The task is to find the thickness of a film with (11-20) faces that brings the density of states near the Fermi level of Hf3N2 (R-3m) to 0.44 states/eV per atom. A deviation of up to 0.01 states/eV per atom is accepted. We use r2SCAN in VASP 6.6.1. We can compute results at 6.4, 8, 9.6 and 11.2 Å, and at no other setting.

A first run at 6.4 Å gives 0.64 states/eV per atom. The search started from an extreme setting. That run gave a value that was too high. All remaining settings therefore lie on one side. The next choice was 8 Å, which gave 0.55 states/eV per atom. This moved toward the target, but not far enough. We go further, to 9.6 Å. The result is 0.44 states/eV per atom. This meets the target of 0.44 states/eV per atom within the tolerance. The search ends after three runs.